The question is which biaxial strain in the (0001) plane gives SnPbSeS (R3m) an in-plane stress of -1.48 GPa, with a tolerance of 0.20 GPa. Runs with PBEsol in GPAW 26.7.0 settle it. We can run the calculation only at -2, -1, +1 and +2 %.

The first run, at +2 %, gives 1.52 GPa. So far the value is too high. Given that more stretching needs more tensile stress, the search turns to -1 %, where the calculation yields -0.81 GPa. A linear estimate from the last two runs places the target near -1.9 %. We run at -2 %, the closest available setting, and obtain -1.61 GPa. The value falls within the tolerance, which concludes the search.